Which of the crystals that contain molybdenum has the wanted volume per atom

We search 15 crystals that contain molybdenum for a volume per atom of 16.03 Å³, within 0.30 Å³, calculating one candidate at a time with r2SCAN+D3(BJ)+SOC in the unnamed plane-wave code.

The table below gives the known mean atomic mass of every candidate.

```json
[
  {"candidate": "TaMo (Cmmm)", "mean atomic mass (u)": 138.45},
  {"candidate": "WMoS4 (P-3m1)", "mean atomic mass (u)": 68.01},
  {"candidate": "Al2RuMo5 (P-4m2)", "mean atomic mass (u)": 79.35},
  {"candidate": "Mo2C (Pnnm)", "mean atomic mass (u)": 67.97},
  {"candidate": "Al2WMo5 (P-4m2)", "mean atomic mass (u)": 89.69},
  {"candidate": "NbMo (Cmmm)", "mean atomic mass (u)": 94.43},
  {"candidate": "Mo3B2 (P4/mbm)", "mean atomic mass (u)": 61.89},
  {"candidate": "Ti2RuMoN2 (Imm2)", "mean atomic mass (u)": 53.46},
  {"candidate": "HfTi2MoN4 (Pmm2)", "mean atomic mass (u)": 53.28},
  {"candidate": "Nb2Mo3 (I4/mmm)", "mean atomic mass (u)": 94.73},
  {"candidate": "TiMoN2 (P-6m2)", "mean atomic mass (u)": 42.96},
  {"candidate": "HfMoN2 (P-6m2)", "mean atomic mass (u)": 75.61},
  {"candidate": "Ta2Mo3 (I4/mmm)", "mean atomic mass (u)": 129.95},
  {"candidate": "Ti2NbMoN2 (Imm2)", "mean atomic mass (u)": 52.10},
  {"candidate": "Nb2MoCN2 (I4/mmm)", "mean atomic mass (u)": 53.63}
]
```

Earlier results for crystals that contain molybdenum show that those with a higher mean atomic mass mostly have a larger volume per atom. This guides the choice among the candidates.

We begin with HfTi2MoN4. Its volume per atom comes out as 10.01 Å³. The result is below the target. We turn to Ta2Mo3, whose mean atomic mass is higher at 129.95 u, and obtain 16.22 Å³. Its value matches the target of 16.03 Å³ within the tolerance, so this is the crystal the search looked for.